Finding the share of S replaced by Se that gives InS (Pnnm) a chosen lattice parameter c

For InS (Pnnm), I searched for the share of S replaced by Se that gives a lattice parameter c of 3.9544 Å within 0.0080 Å, using calculations with PET-MAD-S 1.6+D3(BJ) in UPET. The settings available to me were 0, 25, 50, 75 and 100 %, and no others.

I began with a run at 100 %, which gave 4.1288 Å. The starting setting was already at the limit of the range, and the value was too high, so only one direction was left to search. The run with 50 % gave 4.0434 Å. The value was getting closer but had not reached the target yet. I therefore tried 25 %, a bit further on, which gave 4.0007 Å. The last step went the right way but not far enough, so I went further on to 0 %. This gave 3.9600 Å. Because this result is within the tolerance of the target, I did not need any further runs.

The runs I made, listed in the same order as I did them, are shown in this table.

```
share replaced (%)   c (Å)
100                 4.1288
50                  4.0434
25                  4.0007
0                   3.9600
```